For NiPt2Ru (P4/mmm), the strain along [110] under uniaxial stress is sought that gives a mean nearest-neighbour distance of 2.6095 Å to within 0.0050 Å. Each setting is evaluated with PBEsol in VASP. Because the runs were restricted to -3.6, -2.4, -1.2 and 0 %, intermediate settings are not considered here.

The first run, at -3.6 %, gives 2.5743 Å. It is known that stretching a crystal usually moves its atoms apart. With the current value too low, the search therefore continues at -1.2 %, where the result is 2.6384 Å. According to a linear estimate from the last two runs, the target lies at about -2.3 %. A run at the nearest available setting, -2.4 %, gives 2.6064 Å. That value is acceptable, and the search is complete.